This section seeks the biaxial strain in the (001) plane that brings the in-plane stress of In2Ag2Te3Se (C2) to 1.21 GPa, within 0.10 GPa. The calculations are done with PBEsol in VASP. Only the settings -2.4, -1.2, +1.2 and +2.4 % were available for the runs.

With −2.4 % as the first setting, the result is −1.33 GPa. It is known that more stretching needs more tensile stress. With the present value too low, the next run therefore uses −1.2 %, which yields −0.66 GPa. The last two runs, joined by a straight line, place the target at about +2.1 %. At +2.4 %, the nearest setting to that, the result is 1.22 GPa. Since this result is close enough to the target of 1.21 GPa, the search ends.

All of the runs described so far are summarised below, in the sequence in which they were performed.

| strain (%) | in-plane stress (GPa) |
|---|---|
| −2.4 | −1.33 |
| −1.2 | −0.66 |
| 2.4 | 1.22 |